Screening crystals that contain sulfur for a given minimum direct gap

Here is how I searched 9 crystals that contain sulfur for a minimum direct gap of 1.69 eV, to within 0.04 eV. Each candidate was calculated separately with WC in Elk. The structures themselves come from an earlier relaxation with PBE+D3(BJ).

Here are the candidates with their mean atomic mass, which I had beforehand:

```
candidate	structure	mean atomic mass (u)
ZrPtS4	P2/m	69.1
GaInS2	R3m	62.2
HfS2	P6_3mc	80.9
SnS2	P6_3mc	60.9
WSeS	P-3m1	98.3
ZrSnSe2S2	P-3m1	72.0
HfS2	CdI2 type	80.9
WTeS	P-3m1	114.5
WMoSe2S2	P3m1	83.6
```

I chose with one rule in mind: for crystals that contain sulfur, earlier results show the mean atomic mass and the minimum direct gap mostly rise together, so a higher mean atomic mass points to a larger minimum direct gap. I started with WMoSe2S2, whose minimum direct gap came out at 1.45 eV. As the last result was too low, the search moved to a higher mean atomic mass and took WSeS (98.3 u), giving 1.71 eV. That makes this the crystal I was after, matching 1.69 eV closely enough.